Selecting from films with (010) faces by ionisation energy

This example searches 13 films with (010) faces for an ionisation energy of 5.8 eV, within 0.1 eV. Using VASP 6.6.1 with PBEsol, we calculate the candidates one by one.

The following table shows the mean nearest-neighbour distance of the candidates, as found in earlier calculations.

```
candidate       crystal structure    film  mean nearest-neighbour distance (Å)
CsGaSe3(010)               P2_1/c  12.8 Å                                 2.63
MgZn3O4(010)                   Cm   8.1 Å                                 1.92
Cd4TeSeS2(010)                 Cm  10.7 Å                                 2.55
MgSnO2(010)                P2_1/m   3.5 Å                                 2.00
In3As2P(010)                 Imm2  12.8 Å                                 2.57
Na2Zn2S3(010)              P2_1/c   3.5 Å                                 2.33
BiSbSe3(010)                   Cc   7.5 Å                                 2.65
Si2N2O(010)                Cmc2_1   5.5 Å                                 1.64
TaInO4(010)                  P2/c  17.4 Å                                 1.96
Ga3As2P(010)                 Imm2  17.8 Å                                 2.38
Li2AlGaO4(010)               C2/m   7.1 Å                                 1.90
ScInN2(010)                Pmc2_1   6.1 Å                                 2.04
AlInP2(010)                Pmc2_1   6.9 Å                                 2.41
```

Since earlier results for films with (010) faces show that a larger mean nearest-neighbour distance mostly goes with a lower ionisation energy, we can use the mean nearest-neighbour distance to guide the choice.

For the first candidate, Si2N2O(010), the ionisation energy is 6.4 eV.

This is too high, so a crystal with a larger mean nearest-neighbour distance comes next: MgZn3O4(010), with 1.92 Å. It gives 5.9 eV.

With this result the search ends: this crystal is the one that was looked for.